We look for the strain along [001] under uniaxial stress that brings the density of ZnSnPbSe4 (I-4) to 5.341 g/cm³, with a tolerance of 0.005 g/cm³. The calculations use r2SCAN as implemented in the unnamed code. We can run calculations at -2, -1, 0, +1 and +2 %, and at no other settings.

We start at +1 %, which gives 5.301 g/cm³. So far the value is too low. Since stretching a crystal usually lowers its density, the next run moves to the side that this points to, with 0 %, and gives 5.327 g/cm³.

A straight line through the last two runs reaches the target at about -0.5 %. The nearest available setting is -1 %, which gives 5.353 g/cm³. Settings -1 % and 0 % are neighbours, and the target of 5.341 g/cm³ lies between their results. Both are outside the tolerance, so the search ends here without success. Of the two, -1 % is closer, at 5.353 g/cm³. Joining the two results with a straight line suggests the target would be reached at about -0.5 %.